At which biaxial strain in the (001) plane does the static permittivity of SiO2 (rutile) reach 15.85? We allow a tolerance of 0.30 and find the answer with PBE calculations in Quantum ESPRESSO 7.5. To answer this, we work with a short list of settings: -2.4, -1.2, 0, +1.2 and +2.4 %. No other settings can be used for the runs.

The first run, at -1.2 %, gives 11.06. This is too low. From one run alone we cannot tell which way to move, so a second run is made at 0 %. It gives 11.92. The last step went the right way but not far enough, so the next run is at +1.2 %, further on. It gives 13.30. If we draw a straight line through the last two results, it meets the target at roughly +3.4 %. We take the closest available setting, +2.4 %, and get 15.67. This is within the tolerance, so we stop. In total the search needed four runs.